# Which value of the shear strain between [110] and [001] gives Gd2Al4Ga4Co (P4/mmm) the required mean nearest-neighbour distance

In this exercise we ask at which shear strain between [110] and [001] the mean nearest-neighbour distance of Gd2Al4Ga4Co (P4/mmm) reaches 2.717 Å, within 0.002 Å. We answer it with MACE-MPA-0 calculations in MACE 0.3.16. The available settings are limited to 0, +1.2, +2.4 and +3.6 %.

The first run, at 0 %, gives 2.750 Å.

We began at one end of the range and got a value above the target. The search can only continue in one direction now. Trying +2.4 % gives 2.727 Å.

Using a linear estimate through the last two points gives about +3.4 %. The nearest setting is +3.6 %, and there the value is 2.716 Å.

This is within the tolerance, so the search ends here.